How the strain along [010] under uniaxial stress is chosen to give Ta2O5 (Cmmm) a wanted mean nearest-neighbour distance

The task is to find the strain along [010] under uniaxial stress at which Ta2O5 (Cmmm) has a mean nearest-neighbour distance of 1.9195 Å, within 0.0005 Å. For this, calculations are made with LDA in SIESTA. Calculations can be run only at the following settings: -2, -1, 0, +1 and +2 %.

The first run is made at -1 %, and a value of 1.9146 Å is obtained. The result obtained so far is too low. This can be corrected by using the fact that stretching a crystal usually moves its atoms apart. On that basis +1 % is chosen, giving 1.9195 Å. The difference from the target, 1.9195 Å, is now within the tolerance, so the search can be ended.